Which biaxial strain in the (11-20) plane gives NaScF4 (P-6) a mean nearest-neighbour distance of 2.1726 Å, within 0.0010 Å? Each run is a PBEsol calculation in Quantum ESPRESSO 7.5. Runs are limited to -1, 0, +1 and +2 %.

Initial setting 0 % gives 2.1638 Å. Current value: too low. It is known that stretching a crystal usually moves its atoms apart. This points to +1 % as the next setting, and it gives 2.1720 Å. That is near enough to 2.1726 Å, so the search ends after two runs.